The question here is which of 15 crystals of space group P3m1 that contain nitrogen has an elastic constant C33 of 338.5 GPa, within 8.0 GPa. The elastic constant C33 is calculated one candidate at a time with r2SCAN in the unnamed code.

For each candidate, the formation energy has been calculated before, and the values are given in the table below.

```
candidate   formation energy (eV/atom)
InBPN                           -0.240
AlGa2In3N6                      -0.437
AlIn3P3N                        -0.272
MgHfN2                          -1.571
MgSiN2                          -0.995
Ga2PN                           -0.289
Hf2NbCN2                        -1.486
TaNbN                           -0.923
MgGeN2                          -0.503
ZrMoN                           -0.811
ZrCuN2                          -0.695
MgTiN2                          -1.411
Hf2VCN2                         -1.422
Zr2TaC2N                        -1.201
ScAl3Ga2N6                      -1.296
```

Earlier results for crystals of space group P3m1 that contain nitrogen show that those with a higher formation energy mostly have a lower value of the elastic constant C33. This was used to guide the choice of candidates.

1. The first candidate is Zr2TaC2N, and its elastic constant C33 comes out as 475.9 GPa.
2. This is too high, so the next candidate has a higher formation energy: AlGa2In3N6, with -0.437 eV/atom. It gives 326.8 GPa.
3. A linear estimate points to a formation energy of about -0.497 eV/atom. Among the remaining crystals, MgGeN2 is closest (-0.503 eV/atom). For it, 291.3 GPa is found.
4. The result for MgGeN2 does not follow the rule of thumb and lies further from the target. This means that other things besides the formation energy play a part, and the search goes on. Since the result is below the target, a crystal with a lower formation energy is chosen next. This is ZrMoN, whose formation energy is -0.811 eV/atom, and it gives 411.6 GPa.
5. The last two results give a straight line. The target lies at a formation energy of about -0.624 eV/atom. Of the candidates left, ZrCuN2 is closest (-0.695 eV/atom). It gives 333.2 GPa.

The result is within the tolerance, which means this crystal is the answer, found after five runs.